The density of Ga3InSb4 (P-43m) is to be brought to 5.48 g/cm³, within 0.01 g/cm³, by choosing the biaxial strain in the (111) plane. MACE-MPA-0 calculations in MACE are used. Runs can be made at -2.25, -1.5, -0.75 and 0 % only.

The search starts at −0.75 %. This gives 5.43 g/cm³. The result so far was too low. Since stretching a crystal usually lowers its density, the next run used −1.5 %. It gave 5.48 g/cm³. At −1.5 %, the result of 5.48 g/cm³ meets the target of 5.48 g/cm³. The search ends after two runs.